# Finding the biaxial strain in the (001) plane that gives Be2Cd3Se4S (I-4m2) the wanted band gap

We look for the biaxial strain in the (001) plane that gives Be2Cd3Se4S (I-4m2) a band gap of 1.217 eV, within 0.010 eV, using OFR2 calculations in VASP 6.6.1. Before these calculations, the structures had been relaxed with another method, HSE06. For this exercise, the available settings are limited to -3, -1.5, 0, +1.5 and +3 %.

The first run, at 0 %, gives 1.171 eV.
The value is too low. One run alone does not tell the direction, so we try −1.5 % next and get 1.116 eV.
Next, a linear estimate from the last two runs gives about +1.3 %, so the run is made at +1.5 %. It gives 1.215 eV.
This result lies within the tolerance, and the search ends here.